Minimum direct gap among crystals that contain chlorine

Goal: among 8 crystals that contain chlorine, find one with a minimum direct gap of 4.42 eV, within 0.10 eV. Minimum direct gap is calculated one candidate at a time with PBE+D3(BJ) in PySCF 2.15.1. Structures were relaxed beforehand with PBEsol.

Candidates with their known mean atomic mass:

\begin{tabular}{lr}
\hline
candidate & mean atomic mass (u) \\
\hline
CsKClF (P4/mmm) & 56.6 \\
CsAgClF (P4/mmm) & 73.8 \\
AgCl (rock salt) & 71.7 \\
CsCl (rock salt) & 84.2 \\
KCl (rock salt) & 37.3 \\
NaCl (rock salt) & 29.2 \\
CsRbClF (P4/mmm) & 68.2 \\
Ag5PS4Cl2 (Amm2) & 64.1 \\
\hline
\end{tabular}

Earlier results on crystals that contain chlorine show a trend: where mean atomic mass is higher, minimum direct gap is mostly smaller. Candidates are chosen with this in mind. Starting with AgCl, the minimum direct gap comes out as 3.19 eV. This lies below the target. A crystal with a lower mean atomic mass is tried next: CsKClF, at 56.6 u. The result is 4.39 eV. This crystal meets the target within tolerance. The search stops here.